Using CP2K at the LDA level, we search for the biaxial strain in the (0001) plane that brings the mean nearest-neighbour distance of MgGeN2 (P3m1) to 1.837 Å within 0.001 Å. We considered exclusively the values -2.25, -1.5, -0.75 and 0 %.

At -0.75 %, the initial calculation yields 1.848 Å. At this stage the result is too high. It is known that stretching a crystal usually moves its atoms apart. The search therefore moves to -1.5 %, which yields 1.843 Å.

Linear estimation from the last two points suggests about -2.40 %, so -2.25 % is run next, yielding 1.837 Å. The result agrees with the target of 1.837 Å within the tolerance, and the search is complete.